### Biaxial strain in the (001) plane as a means of setting the mean nearest-neighbour distance of AgMo (P4/mmm)

We determine the biaxial strain in the (001) plane at which the mean nearest-neighbour distance of AgMo (P4/mmm) reaches 2.678 Å to within 0.005 Å, using LDA calculations in VASP. Runs are available exclusively at -1.2, 0, +1.2 and +2.4 %, and no intermediate settings were examined.

An initial run at 0 % yields 2.617 Å. The result to date is too low. It is established that stretching a crystal usually moves its atoms apart, so the search continues with +2.4 %, for which a value of 2.680 Å is obtained. As this matches 2.678 Å within the tolerance, the procedure is complete after two runs.